# NbSe2 (single layer): finding the biaxial strain in its plane that gives the wanted mean nearest-neighbour distance

Target: a mean nearest-neighbour distance of 2.6429 Å for NbSe2 (single layer), within 0.0020 Å. To get there, the biaxial strain in its plane is changed and each run is calculated in CP2K with PBE. Calculations are limited to -2.4, -1.2, 0, +1.2 and +2.4 %.

The first setting tried is 0 %, which gives 2.6215 Å.

Stretching a crystal usually moves its atoms apart. With the value too low, that points to +2.4 % as the next setting. Result: 2.6423 Å.

That is within the tolerance of the target, so the search stops here.